This search looks for the pressure at which the density of Ge3C5 (Cm) comes to 4.40 g/cm³, within 0.02 g/cm³. Each run uses optB88-vdW in SIESTA 5.4.2. Only the values 0, 1.5, 3 and 6 GPa can be sampled in the calculations.

At 3 GPa, the first run gives 4.61 g/cm³. The value is too high at this point. We moved to 1.5 GPa, since pressure raises the density. The new value is 4.50 g/cm³. From a straight line through the last two points, the target lies at about 0.1 GPa. The run at 0 GPa gives 4.39 g/cm³. This result lies close enough to the target of 4.40 g/cm³. The search stops after three runs.